A search over crystals of three elements for a set band gap

Exercise: which of 11 crystals of three elements has a band gap of 3.79 eV, within 0.20 eV? The band gap is calculated with WC in GPAW 26.7.0 with local orbitals, one candidate at a time. Before these calculations, the structures had been relaxed with PBEsol. For every candidate we already know the mean atomic mass. The table gives it.

```
candidate,structure,mean atomic mass (u)
AlBN2,R3m,16
NbAlF8,Amm2,27
W3PN2,R32,102
MgCd2S3,P3m1,58
GaBN2,R3m,27
TaFeSb,half-Heusler,120
NbGaF8,Cmmm,31
NbTlF8,Amm2,45
ScNbF8,Amm2,29
ZnBeTe2,P-4m2,82
W3P2N,R32,105
```

To choose, we look at earlier results for crystals of three elements. There, a smaller band gap mostly goes with a higher mean atomic mass.

We start with ZnBeTe2. The result is 1.74 eV. The result lies below the target. So we turn to ScNbF8, which has a lower mean atomic mass of 29 u. Its value is 3.92 eV. The search ends here, since this crystal is the one we looked for.